Which strain along [010] under uniaxial stress brings the mean nearest-neighbour distance of W5Si9Ge (Fmm2) to 2.603 Å, within 0.002 Å? PBE calculations in VASP 6.6.1 give the answer. Calculations can be done at -2.4, -1.6, -0.8 and 0 % and at no other settings.

The search starts at 0 %, which gives 2.613 Å. Stretching a crystal usually moves its atoms apart. With the current value too high, the next setting is −1.6 %, which yields 2.596 Å.

Drawing a straight line through the last two results puts the target near −0.94 %. The closest available setting is −0.8 %, which gives 2.607 Å. No setting meets the target 2.603 Å. The neighbouring settings −1.6 % and −0.8 % bracket it without either result falling within tolerance, and −0.8 % comes closest with 2.607 Å. Linear interpolation between them puts the target near −1.09 %.